# Selection among crystals that contain indium of a crystal with a prescribed bulk modulus

Among 16 crystals that contain indium, a crystal is sought whose bulk modulus is 79 GPa, to within 5 GPa. For this purpose the bulk modulus is calculated candidate by candidate with MACE-MPA-0 using MACE.

From earlier calculations, the formation energy is known for each of the candidates. The table below gives these values.

```
candidate    structure  formation energy (eV/atom)
Sc3InN4          Pm-3m                       -1.39
GaIn2Sb2P        I-4m2                       -0.15
ScGa3In4N8          Pm                       -0.34
MnInCu2        Heusler                        0.05
InCuSn2          P-6m2                        0.04
Cr4InCuS8        F-43m                       -0.66
GdLuIn2        Heusler                       -0.45
Al5InPN5          P3m1                       -0.96
Na5InSe2S2        P2_1                       -1.02
AlGaIn2O4        P-6m2                       -1.86
Al3In3AsP5        Pmm2                       -0.41
AlGaInAs3           Cc                       -0.35
ScInN2          P4/mmm                       -0.80
GaIn5Sb3As3         Cm                       -0.17
Sc2InN3           Immm                       -1.20
Sc3In2N5          R-3m                       -1.05
```

For crystals that contain indium, a higher formation energy has mostly been found to go with a lower bulk modulus in earlier results, and the choice of the next candidate is guided accordingly.

As the first candidate, GaIn5Sb3As3 is taken. Its bulk modulus comes out as 45 GPa. The value is too low. The next candidate is therefore Al3In3AsP5, whose formation energy is lower, at -0.41 eV/atom, and for which 82 GPa is obtained. The target of 79 GPa is met within the tolerance, and the search among the crystals ends here.